**Which of the crystals of space group Pm has the wanted maximum zone-centre phonon frequency without LO shift**

I searched 13 crystals of space group Pm for a maximum zone-centre phonon frequency without LO shift of 874 cm⁻¹, allowing 40 cm⁻¹ either way, calculating one candidate at a time with PBE in VASP 6.6.1.

Each candidate's mean nearest-neighbour distance is known from earlier calculations and is given in the following table.

| candidate | mean nearest-neighbour distance (Å) |
|---|---|
| Ga2BAsN4 | 1.772 |
| Ti3VB4 | 2.057 |
| Ga3In3SbAs5 | 2.570 |
| MgCdGe2O4 | 1.945 |
| AlGa2AsN4 | 1.935 |
| Zr2NiPtSi4 | 2.526 |
| Al4Sb2AsP | 2.490 |
| Ga3InSb4 | 2.710 |
| Si7SnC8 | 1.904 |
| Al2GaSb2As | 2.581 |
| MgCdPb2O4 | 2.104 |
| TaSbO5 | 1.938 |
| AlInB2N4 | 1.623 |

I chose candidates using a trend from earlier results for crystals of space group Pm. Within this group, a larger mean nearest-neighbour distance is mostly accompanied by a lower maximum zone-centre phonon frequency without LO shift.

1. The first candidate was AlInB2N4. Its maximum zone-centre phonon frequency without LO shift came out as 1144 cm⁻¹.
2. To bring the value down, I turned to a crystal with a larger mean nearest-neighbour distance. That was AlGa2AsN4, at 1.935 Å, which gave 793 cm⁻¹.
3. Following a straight line through the last two results leads to a mean nearest-neighbour distance of about 1.863 Å. I ran Si7SnC8, the nearest remaining candidate at 1.904 Å, and obtained 895 cm⁻¹.

Since this result is within the tolerance, I stopped here. This is the crystal the search was for.